For In2Au (antifluorite), the transverse strain depends on the strain along [110] under uniaxial stress. Runs with PET-MAD-S 1.6 in UPET 0.3.1 find the strain along [110] under uniaxial stress that gives 0.8 %, within 0.1 %. Only the settings -2, -1, +1 and +2 % can be computed.

First run at +2 %. Result: −0.7 %.

The value is too low. We know that a crystal that is stretched in one direction usually shrinks across it. So we move to +1 %. The result is −0.4 %.

From the last two runs, a straight line puts the target at about −3.0 %. At −2 %, the closest setting, the run gives 0.8 %.

This lies within the tolerance. The search is complete after three runs.